### Finding the strain along [001] under uniaxial stress at which GaCuBTe4 (I-4) reaches a target density

The goal is a density of 6.066 g/cm³ for GaCuBTe4 (I-4), within 0.006 g/cm³, by adjusting the strain along [001] under uniaxial stress. The runs below were done with AM05 in SIESTA 5.4.2. Runs can be set up at -3, -2, -1 and 0 %, but not at any setting other than these.

The first run, at 0 %, gives 5.986 g/cm³. So far the result is too low, and because stretching a crystal usually lowers its density, the search moves to −2 %. That run gives 6.047 g/cm³. From a straight line through the two most recent results, the target should be at about −2.6 %. The run at −3 %, as close as possible to that, gives 6.077 g/cm³. The search ends without a match. Settings −3 % and −2 % are neighbours, and their results bracket 6.066 g/cm³, yet both fall outside the tolerance. Of the two, −3 % comes closest at 6.077 g/cm³. Interpolating linearly between them puts the target at roughly −2.6 %.